Using HSE12s in the unnamed plane-wave code, candidates from 11 crystals of two elements are calculated one after the other until one has a maximum zone-centre phonon frequency without LO shift within 20 cm⁻¹ of 214 cm⁻¹.

Earlier calculations already give the volume per atom of every candidate, listed below.

```
candidate           volume per atom (Å³)
FeCo (CsCl type)                    12.1
Au7Sn (Fm-3m)                       18.2
Ta3In (P4/mmm)                      18.7
Zr2Ni (I4/mcm)                      18.3
Ti2N (I4_1/amd)                     12.3
TiNi3 (Cu3Au type)                  11.2
Ti2Ni (I4/mcm)                      14.6
Hf2Ni (I4/mcm)                      18.0
MoP2 (Cmc2_1)                       14.3
InMo3 (P4/mmm)                      16.8
FeNi3 (Cu3Au type)                  11.5
```

Guiding the choice: in earlier results for crystals of two elements, those with a larger volume per atom mostly had a lower maximum zone-centre phonon frequency without LO shift.

For InMo3, the first candidate, the calculated maximum zone-centre phonon frequency without LO shift is 295 cm⁻¹.

With the value too high, Zr2Ni comes next for its larger volume per atom of 18.3 Å³, and it gives 208 cm⁻¹.

Close enough to 214 cm⁻¹. This crystal is the one, found after two runs.